Searching crystals of space group Pm-3m for a target density

Among 11 crystals of space group Pm-3m, one with a density of 4.211 g/cm³, within 0.090 g/cm³, is sought. Candidates are calculated one at a time with WC in SIESTA. The known mean atomic masses of the candidates are listed below.

| candidate | mean atomic mass (u) |
|---|---|
| Sr3BiN | 97 |
| Ti3AlC | 37 |
| LaSc3N | 58 |
| Mg3CdO4 | 31 |
| HfNb3N4 | 64 |
| Ca3SnO | 51 |
| Ti3AlSi | 40 |
| Ti3AlGe | 49 |
| Sr3SnO | 80 |
| As | 75 |
| LaSc3B | 57 |

For crystals of space group Pm-3m, earlier results show that the density is mostly higher when the mean atomic mass is higher, so the next candidate is chosen with that in mind.

Calculated first, Sr3SnO gives a density of 5.005 g/cm³. Since the value is too high, As follows, with its lower mean atomic mass of 75 u. The result is 6.118 g/cm³. With As, the result moves away from the target despite its mean atomic mass. The rule of thumb is only a guide, and the search continues. Since the value is too high, LaSc3B follows, with its lower mean atomic mass of 57 u. The result is 4.252 g/cm³. This crystal meets the target within the tolerance, which ends the search.